# Effect of strain along [0001] under uniaxial stress on the volume per atom of La2CrFeO6 (R-3)

Goal: find the strain along [0001] under uniaxial stress at which La2CrFeO6 (R-3) has a volume per atom of 12.053 Å³, within 0.009 Å³. We use PBE calculations in VASP. Values are available at -3, -2, -1 and 0 %. Other settings have no entries.

We start at 0 %. This gives 12.168 Å³. Because stretching a crystal usually gives it more volume, a value that is too high calls for a move to −2 %. The run with −2 % gives 12.053 Å³. This is close enough to 12.053 Å³. The search is complete.